To find which of 9 crystals of space group P6/mmm that contain boron has a maximum zone-centre phonon frequency without LO shift of 460.6 cm⁻¹ within 10.0 cm⁻¹, calculations with CHGNet 0.3.0 in the chgnet package were carried out candidate by candidate.

The candidates are listed below together with their mean nearest-neighbour distance, as determined in earlier calculations.

| candidate | mean nearest-neighbour distance (Å) |
|---|---|
| LuB2 | 2.12 |
| TaB2 | 2.00 |
| YB2 | 2.17 |
| MnB2 | 1.91 |
| HfB2 | 2.05 |
| AlB2 | 1.95 |
| TiB2 | 1.96 |
| NbB2 | 2.02 |
| ScB2 | 2.05 |

The selection was guided by earlier results for crystals of space group P6/mmm that contain boron, in which a larger mean nearest-neighbour distance is mostly accompanied by a lower maximum zone-centre phonon frequency without LO shift.

The calculation for AlB2, taken first, gave 745.3 cm⁻¹. A crystal with a larger mean nearest-neighbour distance was needed after this high value, and LuB2, at 2.12 Å, was calculated, giving 458.9 cm⁻¹. With this, the sought crystal was found after two runs in total.